Using VASP 6.6.1 with r2SCAN, candidates among 12 crystals that contain selenium are calculated one by one until one has a minimum direct gap of 1.3 eV, within 0.1 eV. Structures used here were first relaxed at the PBE level. Known mean atomic masses of the candidates:

\begin{tabular}{lr}
\hline
candidate & mean atomic mass (u) \\
\hline
MgCd5Se3S3 (P3m1) & 76.6 \\
LaTa2AlSe8 (C2) & 96.6 \\
CdSe (wurtzite) & 95.7 \\
Cd5TeSe2S2 (I-4m2) & 91.2 \\
Zn5SeS4 (R3m) & 53.4 \\
Cd5SeS4 (R3m) & 76.9 \\
Cd2TeSe (P3m1) & 107.8 \\
Pb2SeS (Pmm2) & 131.4 \\
Zn2TeSe (R3m) & 84.3 \\
Cd5Se2S3 (R3m) & 81.6 \\
BiSb3Te3Se3 (Cm) & 119.4 \\
RbK3Te4Se (Imm2) & 88.0 \\
\hline
\end{tabular}

Choice of candidate uses a trend from earlier results: among crystals that contain selenium, those with a higher mean atomic mass mostly have a smaller minimum direct gap.

Beginning with Cd5Se2S3 gives 1.1 eV. The result is below target. Next comes MgCd5Se3S3, whose mean atomic mass is lower at 76.6 u, and it gives 1.3 eV. This is the crystal that was looked for, so the search stops here.